Finding the strain along [0001] under uniaxial stress that gives Al2GaSbP2 (P3m1) a chosen mean nearest-neighbour distance

The aim here is a mean nearest-neighbour distance of 2.422 Å for Al2GaSbP2 (P3m1), to within 0.001 Å, by adjusting the strain along [0001] under uniaxial stress. Each trial is a calculation with PBEsol in Quantum ESPRESSO 7.5. Only the following settings can be computed: 0, +1, +2 and +3 %.

We begin at 0 %, which gives 2.405 Å. With the current result too low, physics offers a clear hint: stretching a crystal usually moves its atoms apart. Following that hint, the search moves to +2 %, which gives 2.422 Å. With this, the target of 2.422 Å is met within the tolerance, and no further runs are needed.